### Screening crystals of space group R3 that contain oxygen by minimum direct gap

Here is the search for a minimum direct gap of 4.165 eV, within 0.100 eV, among 8 crystals of space group R3 that contain oxygen. The minimum direct gap was calculated for one candidate at a time, with HSE03 in VASP. The crystal structures themselves come from an earlier relaxation with PBE. The mean atomic mass of every candidate is already known and is listed below.

| candidate | mean atomic mass (u) |
|---|---|
| MgZnGe2O6 | 33.1 |
| ScGa2InO6 | 39.5 |
| AlGa2InO6 | 37.7 |
| MgZnSn2O6 | 42.3 |
| ZrFe2PbO6 | 50.6 |
| MgZnSi2O6 | 24.2 |
| Y2ScAlO6 | 34.6 |
| HfFe2PbO6 | 59.3 |

Within crystals of space group R3 that contain oxygen, earlier results point to a smaller minimum direct gap for those with a higher mean atomic mass in most cases, so I used that as a guide.

I started with ZrFe2PbO6, which came out at 2.574 eV. The value falls short, which calls for a lower mean atomic mass. AlGa2InO6, with 37.7 u, gave 3.869 eV. A linear estimate based on the last two runs points to a mean atomic mass of about 34.8 u, so I took Y2ScAlO6, whose mean atomic mass of 34.6 u is the nearest remaining. It gave 6.015 eV. I've come to the end of the search without finding a match. Going by the results so far and the rule we've been searching by, the crystal we want should have a mean atomic mass between 34.6 u and 37.7 u, but none of the candidates I haven't yet tried falls in that range. Over three runs in all, the nearest I got was AlGa2InO6, at 3.869 eV.